The aim is to find the thickness of a film with (11-20) faces at which Mg3HgTe3S (P3m1) has a band gap of 1.769 eV, to within 0.050 eV. Calculations were performed with PBEsol using GPAW 26.7.0. Calculations are available only at the following settings: 4.5, 6.7, 8.9 and 11.1 Å.

At 11.1 Å, the initial calculation yields 1.504 eV. A value that is too low at the outermost setting leaves only one direction open. This was the outcome of the first run, and the search continued with 8.9 Å, which gave 1.737 eV. With 1.737 eV at 8.9 Å, the target of 1.769 eV is met. In total, two runs were required.